Among 17 crystals of three elements, I want one whose minimum direct gap is 0.59 eV, within 0.10 eV. I run PBEsol in the unnamed plane-wave code, one candidate after another. The mean nearest-neighbour distance of every candidate is already known from earlier calculations. I list them here.

| candidate | structure | mean nearest-neighbour distance (Å) |
|---|---|---|
| Cd2SeS | R3m | 2.5503 |
| InBO3 | R-3c | 1.5384 |
| Al7As5P2 | R3m | 2.4169 |
| BaNiO2 | Cmcm | 2.0700 |
| SrZrO3 | Amm2 | 2.1449 |
| Al5GaP6 | P3m1 | 2.3656 |
| HfTiO4 | I-4m2 | 1.9771 |
| MnAl2O4 | spinel | 1.9350 |
| LiBiO2 | R-3m | 2.3565 |
| Al2GaAs3 | P3m1 | 2.4540 |
| NaInTe2 | I4/mcm | 2.9863 |
| HfGe3O8 | P-42m | 1.8370 |
| Sr3Si2P4 | C2/c | 2.5083 |
| LiTaS3 | R3c | 2.3854 |
| Zn5Se2S3 | C2 | 2.3434 |
| Al3InN4 | Pmm2 | 1.9232 |
| SrSiO3 | cubic perovskite | 1.9772 |

Among crystals of three elements, a larger mean nearest-neighbour distance has mostly gone with a smaller minimum direct gap in earlier results. This guides my choice.

I start with Al3InN4. Its minimum direct gap comes out at 2.02 eV.

Too high. Moving to a larger mean nearest-neighbour distance, the next choice is LiTaS3 (2.3854 Å), which yields 0.56 eV.

So this is the one, and I stop here.